For AuRuGe2 (Pmn2_1), we search for the biaxial strain in the (100) plane that gives a density of 11.613 g/cm³ within 0.010 g/cm³, using PBEsol in VASP. A run is possible at -2, -1, 0, +1 and +2 %, and at no setting in between or beyond.

A first run at +1 % returns 11.349 g/cm³. The value so far is too low. Since stretching a crystal usually lowers its density, the search moves to 0 %, which gives 11.414 g/cm³. The last two runs, joined by a straight line, point to about -3.1 %. The closest available setting, -2 %, gives 11.607 g/cm³. This lies within the tolerance, so the search stops.